### Finding the pressure at which ScGaO3 (R3c) reaches a chosen volume per atom

For ScGaO3 (R3c), the question is what pressure gives a volume per atom of 10.779 Å³, within 0.030 Å³. Runs at different settings were calculated in ABINIT 10.8.3 with PBE. No settings other than 0, 2.5, 5, 7.5 and 10 GPa can be used in the calculations.

Starting at 0 GPa, the calculated value is 10.944 Å³. At this stage the value is too high. Since pressure lowers the volume per atom, the search moved to 2.5 GPa, and the calculation there gave 10.788 Å³. This result is close enough to the target of 10.779 Å³, and the search stops after two runs.